# Mean nearest-neighbour distance of SnBiPS6 (R3) as a function of biaxial strain in the (0001) plane

Question: at which biaxial strain in the (0001) plane does the mean nearest-neighbour distance of SnBiPS6 (R3) reach 2.3851 Å, within 0.0010 Å? Answered by calculations with rev-vdW-DF2 in VASP 6.6.1. Runs can be made only at -1.5, 0, +1.5 and +3 %.

Run 1 (0 %): 2.3702 Å.

Result so far: too low. Known relation: stretching a crystal usually moves its atoms apart. Next setting accordingly: +3 %. Value: 2.3845 Å. The result lies within the tolerance around the target 2.3851 Å. The search stops after two runs.